### Selecting among crystals of space group Cmcm by their mean nearest-neighbour distances

The aim is to find, among 12 crystals of space group Cmcm, one with a mean nearest-neighbour distance of 1.8431 Å to within 0.0400 Å. I compute the mean nearest-neighbour distance for one candidate at a time using PET-OMat-S in UPET 0.3.1.

For guidance, the table below gives the known mean atomic mass of each candidate.

\begin{tabular}{lr}
\hline
candidate & mean atomic mass (u) \\
\hline
MoSiGe & 65.55 \\
Hf3AlN & 115.29 \\
FeHSe2 & 53.70 \\
Pt3Ge2 & 146.10 \\
VPO4 & 24.32 \\
BaNiSeO & 72.75 \\
K2LiP & 29.03 \\
AlCu2 & 51.36 \\
LiH2ClO & 12.08 \\
Gd3RuO7 & 62.26 \\
MgVO3 & 24.65 \\
LaCoSi2 & 63.50 \\
\hline
\end{tabular}

In earlier results for crystals of space group Cmcm, candidates with a higher mean atomic mass mostly showed a larger mean nearest-neighbour distance. I choose the next candidate accordingly.

The first candidate is MoSiGe, for which I obtain 2.6463 Å. Since the value is too high, the next candidate should have a lower mean atomic mass. I take VPO4 (24.32 u), which yields 1.6167 Å. Drawing a straight line through the two most recent results, I place the target at a mean atomic mass of about 33.39 u. Among those left, K2LiP (29.03 u) lies nearest and gives 2.8872 Å. Too high. A crystal with a lower mean atomic mass comes next, namely MgVO3 at 24.65 u, which gives 1.8572 Å. The value agrees with 1.8431 Å within the tolerance, so this crystal is the answer to the search.